**Finding the biaxial strain in the plane normal to [001] that gives HgS (zinc blende) the wanted shortest interatomic distance**

Using LDA in the unnamed plane-wave code, we look for the biaxial strain in the plane normal to [001] at which HgS (zinc blende) reaches a shortest interatomic distance of 2.528 Å, allowing 0.001 Å either way. The available settings are -3, -2.5, -2, -1.5, -1, -0.5, 0, +0.5, +1, +1.5, +2, +2.5 and +3 %, and no others can be run.

We start at 0 % and get 2.517 Å. So far the result is too low. The physics helps here: stretching a crystal usually moves its atoms apart. Following that, we go to +0.5 %, which gives 2.518 Å.

The step helped but did not get us there, so we push on to +1 %, which gives 2.520 Å. From a straight line through the last two points, the target should be at roughly +3.00 %. At +3 %, the nearest setting, we get 2.528 Å. That lands within the tolerance, so we are done after four runs.